The goal is a density of 7.92 g/cm³ for NiPd3Si2Ge2 (Pm), within 0.01 g/cm³. We vary the biaxial strain in the (001) plane and calculate each setting with MACE-MPA-0 in MACE 0.3.16. We pick the answer from -1, 0, +1 and +2 %, because those are the only settings we can run.

The first run, at −1 %, gives 8.16 g/cm³. So far the result is too high. We know that stretching a crystal usually lowers its density, so the next run uses 0 % and gives 8.08 g/cm³. The linear estimate from the last two runs points to about +2.0 %, so we run the nearest setting, +2 %, and get 7.92 g/cm³. That is within the tolerance, so no further runs are needed.